Search over pressure for NiPtSi2 (Pmc2_1). Target density: 9.53 g/cm³ ± 0.04 g/cm³. Method PBE, program SIESTA. The grid of settings is fixed at 0, 5, 10 and 15 GPa, so every run has to use one of these.

Run 1: 15 GPa, result 10.00 g/cm³. Current result: too high. Because pressure raises the density, 5 GPa is the setting to try next. The run gives 9.55 g/cm³. The target is met within tolerance after two runs. No further runs.